## Adjustment of the thickness of a film with (11-20) faces to reach a chosen ionisation energy for ZnTe (wurtzite)

This workflow searches for the thickness of a film with (11-20) faces that brings the ionisation energy of ZnTe (wurtzite) to 5.24 eV (tolerance 0.01 eV). Each run is a PBE calculation in VASP. These calculations start from structures that had already been relaxed with PBEsol. The permitted settings are fixed at 6.4, 8.6, 10.7 and 12.8 Å, and no other values can be requested.

At 6.4 Å, the initial run yields 5.42 eV.

The first run used a setting at the end of the available range, and its result was too high. Only settings on one side therefore remain, and the next to try is 10.7 Å, which gives 5.24 eV.

This lies within the tolerance, so the search ends.